### The ionisation energy of films that contain zirconium and a search for a set value

Goal: an ionisation energy of 9.008 eV, within 0.100 eV, among 12 films that contain zirconium. Candidates are calculated singly with HSE06@PBE in GPAW 26.7.0. The crystal structures had been relaxed with LDA before these calculations.

Earlier calculations give the band gap of each candidate:

```
candidate         crystal structure    film  band gap (eV)
Zr2TeSO2(100)                  P2_1   5.8 Å          2.028
ZrO2(100)                  P4_2/nmc   5.3 Å          4.317
ZrSO(001)                     P2_13  11.3 Å          3.171
ZrPbS3(010)                    Pnma   3.7 Å          3.255
Cs2ZrF6(10-10)                P-3m1  16.1 Å          8.492
Zr2SN2(11-20)              P6_3/mmc   7.1 Å          2.688
ZrHfO4(010)                      Pc  15.0 Å          5.395
Li2ZrMoO6(11-20)                R-3   5.1 Å          5.328
CaZrO3(11-20)                  P3m1   3.5 Å          5.195
ZrSnS4(110)                    Imma  10.2 Å          2.038
ZrSiO4(110)                I4_1/amd   4.6 Å          6.018
ZrSi3O8(010)                   Cmmm   9.4 Å          4.530
```

Earlier results hold a useful trend for films that contain zirconium. Their ionisation energies mostly rise with their band gaps, so a larger band gap points to a higher ionisation energy, and this guides the choice.

1. For the first candidate, ZrSi3O8(010), the result is 7.903 eV.
2. Too low, so we move to a larger band gap. For ZrSiO4(110), with 6.018 eV, the result is 9.014 eV.

The match is within the tolerance, so the search over crystals is complete.